At what pressure does the lattice parameter a of Ba2TiTaO6 (Fm-3m) come to 8.097 Å, give or take 0.003 Å? This search answers the question with r2SCAN calculations run in GPAW 26.7.0. Runs are available at 0, 1.5, 3 and 4.5 GPa and at no other settings.

Starting at 3 GPa, we get a result of 8.074 Å. The value obtained so far is too low. Since pressure usually shortens the lattice parameters, the next run uses 0 GPa, which gives 8.118 Å. At 1.5 GPa, the available setting closest to the linear estimate of 1.4 GPa from the last two runs, the result is 8.096 Å. The result is close enough to the target of 8.097 Å, and no further runs are needed.